### Finding the biaxial strain in the (11-20) plane at which LiNbO3 (R-3c) reaches a target volume per atom

We now ask at which biaxial strain in the (11-20) plane the volume per atom of LiNbO3 (R-3c) reaches 10.44 Å³, to within 0.01 Å³, and we answer this with calculations using PET-OMAD-S in UPET 0.3.1. We should keep in mind that runs are possible only at -1.5, -1, -0.5 and 0 %.

We begin at 0 %, where the calculation yields 10.59 Å³. We know that stretching a crystal usually gives it more volume. With the current value too high, this points us toward -1 %, and the run there gives 10.44 Å³. Since this is within the tolerance of the target, the search ends at this point.